The goal is a minimum direct gap of 0.417 eV, within 0.040 eV. The candidates are 13 crystals that contain selenium. We calculate them one after the other with r2SCAN, using VASP. Before these calculations, the structures were relaxed with a different method, PBE+D3(BJ).

The mean atomic mass of each candidate is already known. It is listed below.

```
candidate         mean atomic mass (u)
GaInTeSe (Cm)                     97.8
Hf3Se2S4 (Cm)                     91.3
Mo4Se5S3 (P3m1)                   72.9
W4Se7S (P3m1)                    110.0
Hf3Se2S4 (P-3m1)                  91.3
Bi2Se3 (R-3m)                    131.0
MoSeS (Imm2)                      69.0
WMoSe4 (C2/m)                     99.3
Mo2SeS3 (P3m1)                    61.2
W3MoTe3Se5 (Pm)                  118.8
W4Se3S5 (P3m1)                    94.4
Zr2Hf2Se3S5 (Cm)                  78.1
PtSnSe2S2 (P2/m)                  89.3
```

This rule holds for crystals that contain selenium in earlier results: if the mean atomic mass is higher, the minimum direct gap is mostly smaller. It guides the search. The search begins with Hf3Se2S4 (Cm), which gives 1.085 eV. This is too high. So we pick a crystal with a higher mean atomic mass: Bi2Se3, with 131.0 u. It gives 0.413 eV. This value is close enough to 0.417 eV. We have found our crystal.